### Required biaxial strain in the plane normal to [001] for a given band gap of CaS (rock salt)

I want to know at what biaxial strain in the plane normal to [001] the band gap of CaS (rock salt) comes to 2.24 eV, within 0.01 eV, and I determine this from PBE calculations run in the unnamed code. The settings open to me are -3, -1, 0 and +2 %. Nothing in between can be run.

Starting point: 0 %, with a result of 2.38 eV.

This is above the target, but one run alone does not show the trend. The second run, at +2 %, gives 2.43 eV.

That step went the wrong way, so I switched to −1 % on the other side. It gives 2.34 eV.

The straight line through the last two results meets the target at about −4.3 %. At −3 %, the closest setting, the result is 2.25 eV.

That meets the target within tolerance. I ended the search after four runs.